**Looking through crystals that contain gallium for the required mean nearest-neighbour distance**

My aim is a crystal among 13 crystals that contain gallium with a mean nearest-neighbour distance of 2.0444 Å, give or take 0.0300 Å. I run r2SCAN+D3(BJ) calculations in the unnamed code for one candidate after another.

For every candidate I already have the mean atomic mass, given in this table.

| candidate | structure | mean atomic mass (u) |
|---|---|---|
| YSc2Ga2N5 | Imm2 | 38.8 |
| GaInS3 | Cmc2_1 | 56.1 |
| AlGaIn4P6 | Cm | 61.8 |
| GaAuO2 | P4/mmm | 74.7 |
| Ga2Te5 | C2/m | 111.1 |
| Al2Ga4Tl6Se9S3 | Cm | 98.6 |
| Al2GaInN4 | P-42m | 36.8 |
| GaSb | wurtzite | 95.7 |
| Ga4Te3Se | P-3m1 | 92.6 |
| Al2Ga2SnO8 | C2/m | 33.9 |
| Al3Ga5Se8 | P3m1 | 66.3 |
| LuGaO3 | Imm2 | 58.5 |
| ScGaIn2N4 | I-4 | 50.0 |

To choose the next candidate, I relied on earlier results for crystals that contain gallium: in these, a higher mean atomic mass mostly comes with a larger mean nearest-neighbour distance.

Starting with Al2GaInN4, I get 1.9377 Å for the mean nearest-neighbour distance. Since the result is too low, I moved to ScGaIn2N4, whose mean atomic mass is higher at 50.0 u. The result is 2.0252 Å. With this result, I have found the crystal I was looking for, after two runs.